To find the biaxial strain in the (0001) plane for which the density of TaWSe3S (P3m1) is 8.574 g/cm³ (within 0.020 g/cm³), I ran a series of PBE+D3(BJ) calculations in VASP 6.6.1. Only 0, +0.75, +1.5 and +2.25 % can be used as settings.

The first run, at 0 %, gives 8.796 g/cm³. At this point the result was too high. It is known that stretching a crystal usually lowers its density, so the next run used +1.5 % and gave 8.575 g/cm³. With 8.575 g/cm³ at +1.5 %, the target is met after two runs.